Finding a target minimum optical phonon frequency among crystals of space group R-3m that contain tellurium

We search 10 crystals of space group R-3m that contain tellurium for a minimum optical phonon frequency of 53.15 cm⁻¹, within 2.00 cm⁻¹. Each candidate is calculated in turn with PBEsol in Quantum ESPRESSO 7.5.

For all candidates, the mean atomic mass is known in advance. It is given below.

```
candidate	mean atomic mass (u)
KScTe2	84.8
Ba2TeS	108.6
Bi4Te2Se	167.2
ScAuTe2	124.3
KLaTe2	108.3
KYTe2	95.8
Mg2TeSe	63.8
AuIrTe2	161.1
CsYTe2	119.3
SrMgTe2	91.8
```

Earlier results for crystals of space group R-3m that contain tellurium show that those with a higher mean atomic mass mostly have a lower minimum optical phonon frequency. This guides the choice of candidate. The search begins with KYTe2, which gives a minimum optical phonon frequency of 93.02 cm⁻¹. The result is too high. We turn to a higher mean atomic mass and choose AuIrTe2 (161.1 u). It yields 53.49 cm⁻¹. This crystal meets the target of 53.15 cm⁻¹. No more candidates need testing.